For GaMo3 (Pm-3n), we search for the pressure that gives a mean nearest-neighbour distance of 2.506 Å within 0.001 Å, using LDA in SIESTA 5.4.2. For this question, the data set offers runs at 0, 1.5, 3 and 4.5 GPa and nowhere else.

At 3 GPa, the first calculation yields 2.510 Å. Because the value is too high and pressure usually brings the atoms closer together, the search chooses 4.5 GPa next. That run returns 2.506 Å. The result is close enough to the target, and no further run is needed.